## Pressure as a control on the mean nearest-neighbour distance of ScAl2GaN4 (Cm)

This search looks for the pressure that brings the mean nearest-neighbour distance of ScAl2GaN4 (Cm) to 1.898 Å within 0.002 Å. All runs use PBEsol in CP2K. Only the settings 0, 2.5, 5, 7.5 and 10 GPa were available for the runs.

The first run, at 2.5 GPa, gives 1.920 Å.

So far the result is too high, and because pressure usually brings the atoms closer together, the search moves to 5 GPa. There the calculation gives 1.912 Å.

According to a straight line through the two latest runs, the target should be met near 9.4 GPa. The nearest setting, 10 GPa, gives 1.897 Å.

This is within the tolerance, and the search ends after three runs.

Below, the runs are collected in the order in which they were performed.

| pressure (GPa) | mean nearest-neighbour distance (Å) |
|---|---|
| 2.5 | 1.920 |
| 5 | 1.912 |
| 10 | 1.897 |